## The bulk modulus of crystals that contain indium: looking for a target value

The target is a bulk modulus of 39.1 GPa, within 7.0 GPa, among 9 crystals that contain indium. Calculations with PET-MAD-S 1.6 in UPET were done for one candidate at a time. The table below lists the volume per atom of each candidate, taken from earlier calculations.

| candidate | volume per atom (Å³) |
|---|---|
| InB3As4 (P-43m) | 17.102 |
| Sc3AlInN5 (R3m) | 10.935 |
| GaInBiSb (P3m1) | 33.589 |
| AlInBSb3 (Cm) | 26.662 |
| Sc6Al3InN10 (Pm) | 10.513 |
| GaIn2As2N (I-4m2) | 21.781 |
| InCuTe2 (P3m1) | 30.230 |
| Al5InP6 (Pmm2) | 21.309 |
| ScGaIn4N6 (Cm) | 14.640 |

For crystals that contain indium, earlier results suggest that a larger volume per atom usually goes with a lower bulk modulus. This trend helped to decide which candidate to try next.

1. I began with GaIn2As2N, which gives 77.2 GPa.
2. Since the result is too high, I moved to AlInBSb3, whose volume per atom is larger at 26.662 Å³, and this gives 58.5 GPa.
3. A linear estimate based on the last two results suggests a volume per atom of about 31.726 Å³. Of the remaining crystals, InCuTe2 (30.230 Å³) lies nearest to this, and its result is 45.2 GPa.

This lies close enough to the target of 39.1 GPa, so the search ended with this crystal after three runs.